**Finding the right maximum zone-centre phonon frequency without LO shift among crystals of space group Imm2**

We search 11 crystals of space group Imm2 for a maximum zone-centre phonon frequency without LO shift of 508.24 cm⁻¹, within 10.00 cm⁻¹, calculating one candidate after another with PET-OMAD-S as implemented in UPET 0.3.1. The mean nearest-neighbour distance of every candidate is already known from earlier calculations. The table below collects these values.

| candidate | mean nearest-neighbour distance (Å) |
|---|---|
| Ga3Sb2As | 2.52 |
| Cd5TeSe4 | 2.65 |
| AlIn2Sb3 | 2.72 |
| Al3SbAsP | 2.46 |
| Al2In3As5 | 2.52 |
| GaIn2AsN2 | 2.16 |
| Ga3AsPN | 2.21 |
| Ta2Nb4AsP5 | 2.52 |
| Si3Ge2Sn | 2.43 |
| Hg5TeSe4 | 2.66 |
| Zn5TeSe4 | 2.46 |

Earlier results for crystals of space group Imm2 show that those with a larger mean nearest-neighbour distance mostly have a lower maximum zone-centre phonon frequency without LO shift, which helps guide the choice here.

The first candidate is Ta2Nb4AsP5, with a maximum zone-centre phonon frequency without LO shift of 385.49 cm⁻¹.

With the result below the target, we try Si3Ge2Sn, whose mean nearest-neighbour distance of 2.43 Å is smaller. Its result is 456.82 cm⁻¹.

That is too low, so we turn to a crystal with a smaller mean nearest-neighbour distance: Ga3AsPN, whose mean nearest-neighbour distance is 2.21 Å. It gives 453.07 cm⁻¹.

This moves away from the target despite the rule of thumb, a reminder that the mean nearest-neighbour distance is only a rough guide. We continue with Ga3AsPN set aside. Since the result is below the target, the next candidate should have a smaller mean nearest-neighbour distance. We pick GaIn2AsN2 (2.16 Å), which gives 507.35 cm⁻¹.

So this crystal is the one sought, found in four runs.